Among 14 films that contain niobium, we look for one whose ionisation energy comes to 6.392 eV, allowing 0.100 eV either way. We calculate the ionisation energy with PBEsol in Quantum ESPRESSO 7.5, one crystal at a time.

Before we begin, it helps to look at the band gap of each candidate. The values come from earlier calculations and are shown below.

| candidate | crystal structure | film | band gap (eV) |
|---|---|---|---|
| LiNbS3(11-20) | R-3 | 6.1 Å | 0.93 |
| NbBO4(110) | I4_1/amd | 4.4 Å | 2.51 |
| Na2TaNbO6(11-20) | R-3 | 11.0 Å | 2.79 |
| Nb2O5(100) | C2/m | 12.9 Å | 1.20 |
| NbAlO4(010) | P2_12_12 | 7.4 Å | 2.34 |
| Nb2SeCO2(100) | P2_1 | 5.4 Å | 1.00 |
| HfNbO4(100) | P-42_1m | 9.6 Å | 0.41 |
| LaNbO4(010) | C2/c | 11.4 Å | 3.64 |
| HfNbNO3(100) | P2_1 | 14.9 Å | 2.54 |
| NbNO(010) | P2_1/c | 7.5 Å | 0.85 |
| NbCrO4(100) | I-4m2 | 7.7 Å | 0.26 |
| NbCoO4(110) | C2/m | 10.8 Å | 0.18 |
| MgTaNbO6(100) | P-42_1m | 7.1 Å | 2.79 |
| YNbO4(100) | P2_1 | 5.1 Å | 2.75 |

Let us use what is already known about films that contain niobium. For these crystals, earlier results show that a larger band gap mostly comes with a higher ionisation energy, and this helps us decide which candidate to try.

1. Our first choice is LaNbO4(010), and the calculation gives 6.883 eV.
2. To bring the value down, a crystal with a smaller band gap is needed. Na2TaNbO6(11-20), with a band gap of 2.79 eV, gives 6.527 eV.
3. If we draw a straight line through the last two results, it reaches the target at a band gap of roughly 2.47 eV. The closest remaining candidate is NbBO4(110) (2.51 eV), which gives 7.843 eV.
4. With NbBO4(110), the value went the wrong way, even though the rule of thumb suggested otherwise. This shows that the band gap alone does not decide the result. The search goes on. Since the value exceeds the target, the next candidate should have a smaller band gap. The calculation for Nb2O5(100), whose band gap is 1.20 eV, gives 5.804 eV.
5. Since the value is too low, a crystal with a larger band gap is chosen next. This is NbAlO4(010), with 2.34 eV, and it gives 6.462 eV.

This time the result is 6.462 eV for NbAlO4(010), and that meets the target. In total we needed five runs.